## Finding the biaxial strain in the (100) plane at which ZrPtS4 (P2/m) reaches a target mean nearest-neighbour distance

The mean nearest-neighbour distance of ZrPtS4 (P2/m) is to be brought to 2.4390 Å, within 0.0005 Å. The required biaxial strain in the (100) plane is found by runs with PBE+D3(BJ), done in VASP. Only the settings -3, -2, -1 and 0 % are available for runs.

The search is started at -1 %. The result is 2.4454 Å. -2 % is chosen next. The reason is that the current value is too high and stretching a crystal usually moves its atoms apart. The run at -2 % gives 2.4419 Å.

A straight line through the last two runs reaches the target at about -2.8 %. The nearest available setting is -3 %. It gives 2.4387 Å. This lies within the tolerance of the target. The search is finished after three runs.